This section looks for the biaxial strain in the (0001) plane at which the in-plane stress of TaMoSe2S2 (P-6m2) is 3.3 GPa, within 0.4 GPa. All runs use rev-vdW-DF2 in VASP 6.6.1. The accessible settings are limited to -1.6, -0.8, +0.8 and +1.6 %, and no intermediate values can be run.

At -0.8 %, the first run gives -1.9 GPa. It is known that more stretching needs more tensile stress. With the current value too low, the search moves to +0.8 %, and the run returns 1.8 GPa. Drawing a straight line through the last two results points to about +1.45 %. At +1.6 %, the nearest setting available, the result is 3.5 GPa. That result lies within the tolerance, so the search stops here after three runs.